## Adjusting the biaxial strain in the (0001) plane to obtain a chosen mean nearest-neighbour distance for TiWN2 (P-6m2)

At which biaxial strain in the (0001) plane does the mean nearest-neighbour distance of TiWN2 (P-6m2) come to 2.157 Å, within 0.001 Å? This is determined here by calculations with PBE, carried out in CP2K. Only the settings -1, 0, +1 and +2 % were available for the runs.

Starting from 0 %, the first result is 2.141 Å.

At this point the result is too low. It is known that stretching a crystal usually moves its atoms apart. This points the search toward +2 %, where the value is 2.157 Å.

This meets the target of 2.157 Å within the tolerance, so the search stops after two runs.